**Finding the strain along [11-20] under uniaxial stress that gives Si9Sn5 (R3m) a set transverse strain**

We sought the strain along [11-20] under uniaxial stress at which the transverse strain of Si9Sn5 (R3m) reached -0.347 % to within 0.070 %, using PET-OMAD-S calculations in UPET. Runs were possible only at -2.4, -1.2, +1.2 and +2.4 %.

The first run, at -2.4 %, gave 0.642 %. Because a crystal that is stretched in one direction usually shrinks across it, and the value so far was too high, we moved to -1.2 %. It gave 0.327 %. A linear estimate from the last two runs put the target near +1.4 %, so we ran at +1.2 %, the closest setting available. It gave -0.344 %. This met the target of -0.347 % within the tolerance after three runs in total.